For Cd2TeSe (Cm), the aim is to locate the strain along [010] under uniaxial stress at which the transverse strain equals 0.936 % within 0.100 %. The runs below were done with PBE in GPAW. For this question the available runs cover -3, -1.5, +1.5 and +3 % only.

Starting at +1.5 %, the calculation gives −0.513 %. Given that a crystal that is stretched in one direction usually shrinks across it, a result that is too low calls for a move toward −1.5 %. The run there gives 0.499 %. By a linear estimate from the last two runs, the target should lie near −2.8 %. Using the closest available setting, −3 %, gives 0.984 %. This meets the target of 0.936 % within the tolerance, and the search is complete.